We sought the strain along [111] under uniaxial stress at which the volume per atom of Al3Co (Cu3Au type) reached 13.58 Å³ to within 0.02 Å³, using PBE calculations in SIESTA. The search was limited to the settings for which runs were possible, namely -3, -1.5, 0, +1.5 and +3 %.

We started at -3 %, which gave 13.47 Å³. The result so far was too low. It is known that stretching a crystal usually gives it more volume, so -1.5 % was chosen next and gave 13.55 Å³. The last step went the right way but not far enough, so the next run was at +1.5 %. It gave 13.73 Å³. The results at -1.5 % and +1.5 % bracketed the target. A run at 0 %, between the two, gave 13.64 Å³. The search ended without a match. -1.5 % and 0 % were adjacent settings whose results bracketed 13.58 Å³, yet both fell outside the tolerance. -1.5 % came closest with 13.55 Å³. Linear interpolation put the target at roughly -1.0 %.

The table below lists all runs described above, in the order in which they were made.

\begin{tabular}{lr}
\hline
strain (\%) & volume per atom (Å³) \\
\hline
-3 & 13.47 \\
-1.5 & 13.55 \\
1.5 & 13.73 \\
0 & 13.64 \\
\hline
\end{tabular}